We look for the strain along [0001] under uniaxial stress at which W4MoN5 (P-6m2) has a density of 14.670 g/cm³, within 0.009 g/cm³. The runs use PBEsol in VASP. The search is limited to 0, +1, +2 and +3 %. Runs at other settings are not possible.

We start at +1 %. The result is 14.798 g/cm³. Because stretching a crystal usually lowers its density, a result that is too high calls for a move toward +3 %. That run gives 14.676 g/cm³. The result meets the tolerance. We stop here.